**Candidates for a target band gap among crystals that contain aluminium**

This section searches 13 crystals that contain aluminium for one with a band gap of 0.8 eV to within 0.1 eV, calculating the band gap of each candidate in turn with PBEsol in Quantum ESPRESSO. For each candidate, the mean nearest-neighbour distance from earlier calculations is as follows.

\begin{tabular}{lr}
\hline
candidate & mean nearest-neighbour distance (Å) \\
\hline
Al2Cu3 (C2/m) & 2.5299 \\
Al3Rh (R-3m) & 2.6005 \\
SrAl2Se4 (Cccm) & 2.5104 \\
AlGaIn2As4 (P-4m2) & 2.5116 \\
AlAu (R-3m) & 2.6892 \\
AlIn3P4 (Pm) & 2.4524 \\
Cr2AlCuTe6 (R3) & 2.6761 \\
TaAl2Cu (I-4m2) & 2.6414 \\
AlIn6Sb7 (R3m) & 2.7856 \\
Sc5Al3N8 (R-3m) & 2.1427 \\
ScAlInN3 (Imm2) & 2.1232 \\
LiTiAlPd (F-43m) & 2.6363 \\
Al4Cu2AsPSe4 (C222) & 2.3804 \\
\hline
\end{tabular}

Earlier results for crystals that contain aluminium show that those with a larger mean nearest-neighbour distance mostly have a smaller band gap. This guides the choice of candidates.

The first candidate is Al2Cu3. Its band gap comes out as 0.0 eV.

The value is below the target. The next candidate, Al4Cu2AsPSe4, has a smaller mean nearest-neighbour distance (2.3804 Å) and gives 0.8 eV.

This meets the target within the tolerance, and the search among the crystals ends here.